Among 14 films with (110) faces, we look for one with an electron affinity of 1.04 eV ± 0.10 eV. Candidates are calculated one by one with PBE in Quantum ESPRESSO 7.5. From earlier calculations, the candidates have the following band gaps:

| candidate | crystal structure | film | band gap (eV) |
|---|---|---|---|
| GaP(110) | – | 12 Å, P at the surface | 1.21 |
| LiSi2N3(110) | Cmc2_1 | 9.2 Å | 3.61 |
| TiSnS4(110) | Imma | 5.1 Å | 0.87 |
| GaSb(110) | – | 13 Å, Sb at the surface | 0.41 |
| ZnS(110) | zinc blende | 15.4 Å | 2.23 |
| CaO(110) | rock salt | 6.8 Å | 2.22 |
| MgSnP2(110) | I-42d | 8.4 Å | 1.12 |
| AgPS3(110) | C2/m | 11.3 Å | 1.48 |
| CaHF(110) | half-Heusler | 9.7 Å | 3.80 |
| CdO(110) | zinc blende | 7.3 Å | 0.66 |
| TlBi(110) | zinc blende | 5.0 Å | 0.38 |
| Sc2AlN3(110) | I4/mmm | 6.6 Å | 0.88 |
| KNaGeF6(110) | F-43m | 8.8 Å | 5.31 |
| SnSiO4(110) | I4_1/amd | 11.6 Å | 1.76 |

The choice uses a trend from earlier results for films with (110) faces: where the band gap is larger, the electron affinity is mostly smaller.

First candidate: CaO(110), with 1.49 eV.

The value exceeds the target, so the choice moves to a larger band gap. LiSi2N3(110) (3.61 eV) gives 1.91 eV.

LiSi2N3(110) moved the result away from the target, against the rule of thumb. So band gap is not all that counts. The search continues. To lower the result, the next crystal has a larger band gap: CaHF(110), 3.80 eV, giving 1.02 eV.

CaHF(110) meets the target of 1.04 eV with 1.02 eV, after three runs.